Aim: find among 10 crystals that contain palladium one whose density of states near the Fermi level is 0.316 states/eV per atom, within 0.030 states/eV per atom. Candidates are run one by one with HISS in the unnamed code. These runs used structures relaxed previously with r2SCAN.

Known values of mean atomic mass for all candidates:

| candidate | structure | mean atomic mass (u) |
|---|---|---|
| CuPd | R-3m | 84.98 |
| AuPd | R-3m | 151.69 |
| NbPd2 | Immm | 101.92 |
| NiPdGe2 | P2_1/m | 77.59 |
| NiPd2Sn4 | Cm | 106.62 |
| Pd2Mo | Immm | 102.93 |
| PdPt | R-3m | 150.75 |
| TaPd2 | Immm | 131.26 |
| Pd2Pt7 | P-31m | 175.38 |
| AgPd | R-3m | 107.15 |

As a guide: in earlier results for crystals that contain palladium, a higher mean atomic mass usually came with a higher density of states near the Fermi level.

1. First up is Pd2Pt7, which gives 1.244 states/eV per atom.
2. That is too high, so a crystal with a lower mean atomic mass is next: CuPd, whose mean atomic mass is 84.98 u. It gives 0.290 states/eV per atom.

This crystal is the one sought, and the search ends.